Which of 10 crystals that contain germanium has a Debye temperature of 201 K, to within 10 K? To answer this, the Debye temperature is calculated with SevenNet-l3i5 in SevenNet for one candidate at a time. Known values of the mean atomic mass for all candidates are collected in the table below.

| candidate | mean atomic mass (u) |
|---|---|
| Zn4SiGeO8 (I-4) | 35 |
| Hf2Co4Si3Ge (Amm2) | 75 |
| LaLuMgGe2 (Cmmm) | 97 |
| W3Si2Ge4 (Fmm2) | 100 |
| SiGe2Pb (P-4m2) | 95 |
| Ge6Se5S (P2/m) | 72 |
| Ge3Sn3N8 (R-3m) | 49 |
| ZnCu2GeTeSe3 (P1) | 79 |
| Hf4Si2GeSnO16 (P-4m2) | 51 |
| Si4Ge3SnC2 (Cm) | 47 |

For crystals that contain germanium, earlier results suggest that a higher mean atomic mass usually accompanies a lower Debye temperature, and the candidates are chosen with this in mind. Zn4SiGeO8 is calculated first and gives 431 K. The result lies above the target. A candidate with a higher mean atomic mass is therefore selected, namely ZnCu2GeTeSe3, at 79 u, and its calculation yields 221 K. This result is too high, so a crystal with a higher mean atomic mass is taken next: SiGe2Pb, with a mean atomic mass of 95 u. It gives 205 K. This identifies the crystal sought, and the search concludes after three runs.